### Finding the strain along [001] under uniaxial stress that gives TiTa2W2 (Cm) the density we want

We want the strain along [001] under uniaxial stress at which the density of TiTa2W2 (Cm) reaches 15.370 g/cm³, within 0.009 g/cm³, and we find it with PBE calculations in VASP 6.6.1. The runs are limited to -3.6, -2.4, -1.2 and 0 %, and nothing in between.

Our first try is at 0 %, and it comes out at 15.182 g/cm³.

Right now we are too low. Here the physics helps: stretching a crystal usually lowers its density. That points us to -1.2 %, which gives 15.242 g/cm³.

Fitting a straight line to the last two results, we land at roughly -3.8 %. The closest setting is -3.6 %, and there we get 15.367 g/cm³.

Close enough: the result sits within the tolerance, so the search ends here.